To find the strain along [010] under uniaxial stress at which TiTa3Si8 (C222) has a uniaxial stress of 8.60 GPa (within 0.90 GPa), I ran a series of MACE-MPA-0 calculations with MACE 0.3.16. The choice is restricted to -2.4, -1.2, +1.2 and +2.4 %, since those are the only settings at which runs can be made.

The first run, at +1.2 %, gives 4.28 GPa. Because more stretching needs more tensile stress, a result that is too low points toward +2.4 %. Running that setting gives 8.19 GPa. That is within the tolerance of the target, so the search stops here.